This workflow searches 11 crystals of space group R-3m that contain gold for a Debye temperature of 200.4 K, accepting results within 3.0 K. Each candidate is calculated in turn with EAM in LAMMPS 22 Jul 2025.

Each candidate's mean atomic mass has already been determined and is shown in the following table.

| candidate | mean atomic mass (u) |
|---|---|
| AgAu4 | 179.15 |
| Co2Au3 | 141.76 |
| Ag4Au | 125.69 |
| Ni3Au | 93.26 |
| Cu6Au | 82.61 |
| AuPd4 | 124.53 |
| Zr2FeAu3 | 138.20 |
| Ag2Au5 | 171.51 |
| FeNi2Au | 92.55 |
| Ag3Au2 | 143.51 |
| Ag6Au7 | 155.85 |

The choice of candidate is guided by earlier results for crystals of space group R-3m that contain gold: in these, the mean atomic mass and Debye temperature mostly move in opposite directions, so a higher mean atomic mass points to a lower Debye temperature.

First, Zr2FeAu3 is calculated, giving 231.9 K. As the value exceeds the target, a crystal with a higher mean atomic mass is chosen next. This is Ag2Au5, at 171.51 u, and the result is 177.7 K. A straight line through the last two results puts the target at a mean atomic mass of about 157.56 u. Of the remaining candidates, Ag6Au7 comes closest (155.85 u), and it gives 162.6 K. The result for Ag6Au7 moved away from the target, contrary to the rule of thumb, so the mean atomic mass does not determine the outcome on its own. The search continues. Since the value is too low, Co2Au3 is tried next because of its lower mean atomic mass of 141.76 u. Its result is 227.5 K. Linear estimate for the mean atomic mass at the target: about 147.64 u. Nearest remaining candidate: Ag3Au2, at 143.51 u, giving 200.4 K. That matches the target within the tolerance, and the search stops.